The question here is which of 11 crystals of four elements has an effective electron mass of 0.96 mₑ, within 0.06 mₑ. The effective electron mass is calculated for one candidate at a time with LDA in SIESTA. Before these calculations, all structures were relaxed with r2SCAN. Values of the band gap, known from earlier calculations, are collected below for all candidates.

| candidate | band gap (eV) |
|---|---|
| GaBiTeS2 (Imm2) | 0.86 |
| Li2TaNbO6 (C2) | 3.65 |
| AlGa3Cd2Se8 (C2) | 1.45 |
| Zn2Pb2SeS3 (P3m1) | 0.64 |
| Sr2NbAlO6 (P4/mmm) | 0.42 |
| YScSi2O7 (C2) | 4.55 |
| Si3GeSn2N8 (Pm) | 1.88 |
| ZrHfSi2O8 (P2) | 3.07 |
| ZnCdGe2O6 (R3) | 1.23 |
| Sc2GaInO6 (R3) | 3.19 |
| K2GePbO4 (C2) | 2.76 |

Among crystals of four elements, a larger band gap has mostly gone with a larger effective electron mass in earlier results, and the choice of candidates follows this.

1. First, Si3GeSn2N8 is calculated, giving an effective electron mass of 0.35 mₑ.
2. Next comes ZrHfSi2O8, chosen for its larger band gap of 3.07 eV because the last result was too low, and it yields 0.94 mₑ.

With this result inside the tolerance, the search among crystals ends after two runs.